Solution: choosing one of the crystals of three elements by its shear modulus

Question: which of these 9 crystals of three elements reaches a shear modulus of 23.12 GPa, within 4.00 GPa? I answer it by calculating candidates one by one with r2SCAN in the unnamed code.

For each candidate I already know the volume per atom from earlier calculations:

| candidate | structure | volume per atom (Å³) |
|---|---|---|
| InCuSe2 | P-4m2 | 24.6 |
| Mo2AsN | P-6m2 | 12.9 |
| La3Te2S | I4/mmm | 31.5 |
| TaW2N3 | P-62m | 10.4 |
| Pb4Te3Se | R3m | 34.2 |
| Hf2AlCu | P4/mmm | 17.5 |
| FePI | Pmn2_1 | 18.3 |
| MgZnO2 | Cmmm | 12.3 |
| Al5InAs6 | Pmm2 | 23.7 |

Earlier results for crystals of three elements show that those with a larger volume per atom mostly have a lower shear modulus. I use this to choose the next candidate. I begin with FePI and get a shear modulus of 65.02 GPa. The result is above the target. Next I try InCuSe2, whose volume per atom is larger (24.6 Å³), and obtain 23.31 GPa. This crystal meets the requirement, and the search ends.